At what biaxial strain in the (001) plane is the density of states near the Fermi level of Ti3PtSi4 (Pm) equal to 0.711 states/eV per atom, within 0.005 states/eV per atom? PBEsol calculations in VASP give the answer. The available settings are -1.5, 0, +1.5 and +3 %, and no others can be run.

At 0 % the result is 0.636 states/eV per atom. Too low. One point gives no direction, so the next run is at +1.5 %, with 0.670 states/eV per atom. A straight line through the last two runs reaches the target at about +3.3 %. The nearest available setting is +3 %, which gives 0.713 states/eV per atom. Close enough to the target. Search finished after three runs.

All runs described above are collected here in the order of execution.

```
strain (%)  DOS within 0.2 eV of the Fermi level (states/eV per atom)
0                                                               0.636
1.5                                                             0.670
3                                                               0.713
```